For Co8Si3Ge5 (R3), the pressure is sought at which the volume per atom comes to 11.49 Å³ (within 0.03 Å³). The runs use PBE in VASP 6.6.1. The accessible settings are limited to 0, 3, 6 and 9 GPa.

The first run, at 0 GPa, gives 11.85 Å³. The result so far is too high. As pressure lowers the volume per atom, the search moves to 3 GPa, which yields 11.66 Å³. By a straight line through the last two points, the target lies at about 5.7 GPa. 6 GPa is nearest and gives 11.49 Å³. The run at 6 GPa gives 11.49 Å³ and meets the target. In all, three runs were needed.